PBEsol calculations in VASP locate the pressure that gives NiSi (Pnma) a lattice parameter c of 5.468 Å, within 0.007 Å. We can run calculations only at 0, 2.5, 5 and 10 GPa.

Starting at 5 GPa, the result is 5.435 Å. The current result is too low, and pressure usually shortens the lattice parameters. The search therefore tries 2.5 GPa next and obtains 5.470 Å. That meets the target of 5.468 Å within the tolerance, and the search stops.